Adjusting the pressure to set the change in volume per atom of CsLuTi2O6 (Amm2)

To determine at which pressure the change in volume per atom of CsLuTi2O6 (Amm2) comes to -2.2 % (within 0.3 %), we performed a series of PBEsol calculations with VASP. Runs can be carried out only at 1.5, 3, 4.5 and 6 GPa, with no intermediate settings.

A first calculation at 3 GPa gives a value of -2.8 %. This is too low, and since a single run does not show which direction to take, a second run was made at 6 GPa, giving -5.0 %. The linear estimate based on the last two runs is about 2.2 GPa, and the closest setting that can be used, 1.5 GPa, gives -1.5 %. Between the neighbouring settings 1.5 GPa and 3 GPa, the result passes through the target of -2.2 %, yet neither of them lies within the tolerance. The setting 3 GPa comes closest, giving -2.8 %, and a straight line between the two results reaches the target at about 2.3 GPa.